The question is which of 13 crystals that contain hafnium has an elastic constant C11 of 198.4 GPa, within 10.0 GPa. The elastic constant C11 is calculated one candidate at a time with PET-OMat-S in UPET 0.3.1. For each candidate, the formation energy is already available from earlier calculations. These values are collected in the following table.

| candidate | structure | formation energy (eV/atom) |
|---|---|---|
| HfNbAlN3 | P3m1 | -1.2752 |
| ZrHf4N5 | I4/mmm | -1.8084 |
| Hf2Ti2NbN5 | I4mm | -1.6184 |
| HfTi2N3 | I4/mmm | -1.7835 |
| Hf2AlCu | P4/mmm | -0.2341 |
| ZrHfGa6 | I4mm | -0.4177 |
| HfVMoC2 | R3m | -0.4741 |
| Hf3Fe8W | P3m1 | -0.2100 |
| HfVN2 | P-6 | -1.2350 |
| HfSiN2 | P-6m2 | -0.4160 |
| HfTi3C3N | R3m | -1.1358 |
| Hf3Ta2Si | P6_3/mmc | 0.0491 |
| HfVN2 | P4/mmm | -1.3763 |

Within crystals that contain hafnium, the formation energies and elastic constants C11 from earlier results mostly move in opposite directions. A higher formation energy thus points to a lower elastic constant C11. This guides which candidate is tried next. The search begins with HfTi2N3, which gives an elastic constant C11 of 464.6 GPa. The result exceeds the target. So we choose HfVMoC2, whose formation energy is higher at -0.4741 eV/atom. Its result is 403.1 GPa. This is too high. A crystal with a higher formation energy is next: Hf3Ta2Si, with 0.0491 eV/atom. It gives 201.4 GPa. This matches the target of 198.4 GPa within the tolerance. It is the crystal that was sought.